We calculate the c-axis lattice thermal conductivity at 300 K of 9 crystals that contain potassium with PET-OMAD-S in UPET 0.3.1, one candidate at a time, until one comes within 0.1 W/(m K) of 2.8 W/(m K). Here is the transverse speed of sound for each candidate, as found in earlier calculations.

```
candidate  structure  transverse speed of sound (km/s)
KInSe2        I4/mcm                               1.6
KBiS2           R-3m                               2.2
K4HgP2          R-3m                               1.7
KLiCdTe2       I-4m2                               1.3
K4BeP2          R-3m                               1.9
K4ZnP2          R-3m                               2.0
KLiZnTe2       I-4m2                               1.6
KYS2            R-3m                               3.0
KLiTe         P4/nmm                               1.9
```

Among crystals that contain potassium, a higher transverse speed of sound has mostly gone with a higher c-axis lattice thermal conductivity at 300 K in earlier results, and the search uses this to choose candidates. We start with K4ZnP2, which gives 1.0 W/(m K). That is too low, so we move to a crystal with a higher transverse speed of sound: KYS2, at 3.0 km/s. It gives 2.8 W/(m K). This crystal meets the target within the tolerance. The search took two runs in total.